# Choosing the pressure to tune the maximum atomic spin moment of Ni3Pd (Fm-3m)

Using FLEUR MaX-R8.1 and LDA, we sought the pressure at which the maximum atomic spin moment of Ni3Pd (Fm-3m) comes to 0.544 μB, with a tolerance of 0.005 μB. Relaxation of the structures was done earlier with PBE. Runs are available only at 0, 2, 4 and 8 GPa.

The first run, at 0 GPa, gives 0.586 μB. With the first run at an extreme setting and its value too high, the search can only continue to one side. 2 GPa gives 0.565 μB. A straight line through the last two runs reaches the target near 4.0 GPa. The nearest available setting, 4 GPa, gives 0.542 μB. That is within tolerance, so no further run is needed. The search took three runs.

The full sequence of runs is given below.

| pressure (GPa) | max. spin moment of an atom (μB) |
|---|---|
| 0 | 0.586 |
| 2 | 0.565 |
| 4 | 0.542 |